**Finding a crystal with a wanted defect formation energy among point defects in crystals that contain selenium**

The question is which of 10 point defects in crystals that contain selenium reaches a defect formation energy of 1.605 eV, with a tolerance of 0.080 eV. LDA calculations in the unnamed code test one candidate at a time.

Earlier calculations supply the maximum shift of a host atom for all candidates, which are listed here.

```
candidate     crystal structure                                                       defect  max. shift of a host atom (Å)
HgPt2Se3                  P-3m1                   Pt vacancy (6-fold site), cell of 35 atoms                            0.1
AlGaCu2Se4                  I-4                            Se interstitial, cell of 41 atoms                            1.3
Bi3Sb3Te5Se4                  –  Se vacancy (next to 2 Bi and 4 Sb), sheet, cell of 29 atoms                            0.2
Mg3Cd5Te6Se2                R3m            Mg-on-Cd antisite (site 2 of 5), cell of 48 atoms                            0.0
GeSnSeS3                   C2/m          S vacancy (next to 2 Ge and 1 Sn), cell of 23 atoms                            0.7
ZnCu2GeSe4                  I-4                                 Ge vacancy, cell of 31 atoms                            0.2
In4SeS5                      C2             Se-on-S antisite (site 3 of 3), cell of 40 atoms                            0.1
Hg8Te2Se3S3                P3m1             Se-on-S antisite (site 1 of 3), cell of 48 atoms                            0.1
Mg4P2Se                  P4/mmm                                  P vacancy, cell of 27 atoms                            0.2
SnPbSeS                       –                   Sn-on-Pb antisite, sheet, cell of 36 atoms                            0.1
```

Within point defects in crystals that contain selenium, maximum shift of a host atom and defect formation energy mostly rise together in earlier results, with a larger maximum shift of a host atom giving a higher defect formation energy. This guides which candidate comes next.

The P vacancy in Mg4P2Se comes first. Its defect formation energy is 0.280 eV. That lies below the target. Choosing a larger maximum shift of a host atom leads to the S vacancy in GeSnSeS3, at 0.7 Å, which gives 1.089 eV. Since the value is too low, the Se interstitial in AlGaCu2Se4 follows, with its larger maximum shift of a host atom of 1.3 Å. The result is 2.176 eV. The results and the rule behind the search point to a maximum shift of a host atom between 0.7 Å and 1.3 Å, and none of the untried candidates lies within that range. Of the crystals computed in three runs, the S vacancy in GeSnSeS3 came closest, at 1.089 eV.